At which biaxial strain in its plane does the maximum zone-centre phonon frequency without LO shift of CoCl2 (single layer) reach 229.4 cm⁻¹, within 0.8 cm⁻¹? PBE calculations in the unnamed code answer this. The entries for this crystal cover 0, +1.2, +2.4 and +3.6 % and no other settings.

The first run, at 0 %, gives 242.9 cm⁻¹.

A value above the target at the end of the range leaves only one direction open. The run with +1.2 % comes next and gives 235.9 cm⁻¹.

A linear estimate through the last two points gives about +2.3 %, so the next run is at +2.4 %. It yields 229.4 cm⁻¹.

The result lies within the tolerance, and the search stops here.

In the following table, the runs are listed in the order in which they were carried out.

| strain (%) | max. phonon at Γ, no LO shift (cm⁻¹) |
|---|---|
| 0 | 242.9 |
| 1.2 | 235.9 |
| 2.4 | 229.4 |